### Search among crystals of four elements for a target density of states at the Fermi level

One candidate at a time, the density of states at the Fermi level of 10 crystals of four elements is calculated with LAK in VASP 6.6.1 until one comes to 0.155 states/eV per atom, within 0.020 states/eV per atom. Structure relaxation was done separately, with PBE, before these calculations.

Each candidate's mean atomic mass is available in advance, as listed here.

```
candidate           mean atomic mass (u)
Co2PdPtSi4 (Pm)                     66.5
MnNiPdPt (Pmmm)                    103.8
AlRu3W3Si2 (P-62m)                 104.2
SiGePbC (R3m)                       80.0
SnGeSiC (R3m)                       57.9
Sr2ZrVO6 (P4/mmm)                   41.3
ZrSiGeC (R3m)                       51.0
Na2In3Sn2Pb (Pmmm)                 104.4
NbSiGeC (R3m)                       51.4
La2ZnNiSe6 (R-3)                    87.6
```

Trend from earlier results, limited to crystals of four elements: higher mean atomic mass, mostly higher density of states at the Fermi level. Candidates are picked accordingly.

Run 1 is ZrSiGeC. Its density of states at the Fermi level is 0.263 states/eV per atom. Too high. The next choice is Sr2ZrVO6, whose mean atomic mass is lower at 41.3 u. It yields 0.173 states/eV per atom. This crystal meets the criterion, so no further candidates are checked.